The target is a volume per atom of 10.449 Å³ for CoNi2Cu (P2/m), with an accepted deviation of 0.020 Å³. The required biaxial strain in the (010) plane is found from a series of PBEsol calculations in VASP. Runs are restricted to the settings -3.6, -2.4, -1.2 and 0 %.

The initial setting is -2.4 %, for which the calculation gives 10.298 Å³. The value obtained so far is too low. Since stretching a crystal usually gives it more volume, the next run is made with -1.2 %, which gives 10.447 Å³. The search therefore ends, the target of 10.449 Å³ having been reached within the tolerance after two runs.